We determine the strain along [0001] under uniaxial stress at which the volume per atom of LaScFeBiO6 (R3) reaches 12.81 Å³ to within 0.01 Å³, using PBEsol calculations performed with the unnamed code. Runs could be performed exclusively at -1.5, -0.75, 0, +0.75 and +1.5 %, and no intermediate settings were considered.

We begin at 0 %, which gives 12.76 Å³.
The current value is too low. As stretching a crystal usually gives it more volume, the appropriate next setting is +0.75 %, for which the calculation returned 12.81 Å³.
This falls within the tolerance, and the search is accordingly concluded.